## Matching a required density within a set of crystals that contain phosphorus

I ask which of 15 crystals that contain phosphorus has a density of 4.622 g/cm³, within 0.100 g/cm³, and calculate the density one candidate at a time with r2SCAN+D3(BJ) in GPAW 26.7.0. Each candidate's mean atomic mass is known in advance, as listed in the following table.

| candidate | structure | mean atomic mass (u) |
|---|---|---|
| Al4PN3 | P-43m | 22.62 |
| InBPN | P-6m2 | 42.65 |
| AsP | R3m | 52.95 |
| CaMg2PN | P4/mmm | 26.73 |
| MgSiP2 | P3m1 | 28.58 |
| AlGa2P2N | P3m1 | 40.40 |
| Al3AsP2 | Imm2 | 36.30 |
| GaInAsP | R3m | 72.61 |
| AlP | wurtzite | 28.98 |
| GaB2As2P | P3m1 | 45.36 |
| SiP2C | Pmn2_1 | 25.51 |
| BP | zinc blende | 20.89 |
| Al4SbAs2P | Cm | 51.31 |
| In3As2P | I-4m2 | 87.55 |
| LiPSe2 | C2/m | 48.96 |

For crystals that contain phosphorus, earlier results indicate that the density is mostly higher where the mean atomic mass is higher. This guides my choice.

I begin with AlGa2P2N and find a density of 3.921 g/cm³. Since the value is too low, the next candidate should have a higher mean atomic mass. I take AsP (52.95 u), which yields 4.685 g/cm³. This crystal matches the target of 4.622 g/cm³ within the tolerance, so it is the one I was looking for. The search took two runs.